Target effective electron mass within a set of crystals of 5 elements

This report tracks a search among 13 crystals of 5 elements for an effective electron mass of 0.12 mₑ within 0.03 mₑ, using PBE in VASP 6.6.1, one candidate per run. Earlier calculations give the following band gap for the candidates:

| candidate | structure | band gap (eV) |
|---|---|---|
| LaHfAlPbO6 | F-43m | 3.16 |
| Al2In2SbAsP2 | Pmm2 | 0.53 |
| Al8In2Sb4AsP5 | Cm | 0.55 |
| Mg2Al2GaInO8 | Pm | 2.63 |
| Y4NbBi2SbO14 | C2/m | 2.14 |
| SrLiLaSn3O9 | P3m1 | 1.02 |
| SrMgTaAlO6 | F-43m | 1.89 |
| Al3InSbAs2P | Pmm2 | 0.81 |
| MgZn2Cd3Hg2Te8 | C2 | 0.48 |
| Mg2ZnCd4HgTe8 | Imm2 | 0.61 |
| Hf2Si4SnPbO16 | Imm2 | 1.34 |
| Ba4ZrTiSn2O12 | I4/mmm | 1.80 |
| Sc2Al2GaInN6 | Amm2 | 0.74 |

Among crystals of 5 elements, a larger band gap has mostly gone with a larger effective electron mass in earlier results, and the choice follows this.

The first candidate is SrLiLaSn3O9, with an effective electron mass of 0.20 mₑ. Since the value is too high, we pick Sc2Al2GaInN6, whose band gap is smaller at 0.74 eV. The result is 0.31 mₑ. The result for Sc2Al2GaInN6 moved away from the target, against the rule of thumb, so band gap is not all that counts. The search continues. Since the value is too high, we pick MgZn2Cd3Hg2Te8, whose band gap is smaller at 0.48 eV. The result is 0.05 mₑ. A linear estimate from the last two results places the target near a band gap of 0.55 eV. The closest remaining candidate is Al8In2Sb4AsP5, at 0.55 eV, which gives 0.14 mₑ. The target of 0.12 mₑ is met, and the search ends with this crystal.